**PtMo3 (Pm-3n): pressure required for a given volume per atom**

The question was at which pressure the volume per atom of PtMo3 (Pm-3n) would be 14.281 Å³, with a tolerance of 0.050 Å³. It was answered by runs with PBEsol in GPAW. The available settings were limited to 0, 5, 10 and 20 GPa, and no runs were made at other values.

Starting at 0 GPa, the calculation returned 15.210 Å³.

5 GPa was tried next and gave 14.955 Å³. It had been chosen because the value was too high and because pressure lowers the volume per atom.

A linear estimate from the last two runs gave about 18.2 GPa, and the calculation was therefore made at 20 GPa, the nearest setting, yielding 14.306 Å³.

The target of 14.281 Å³ was thereby met within the tolerance, and the search ended after three runs.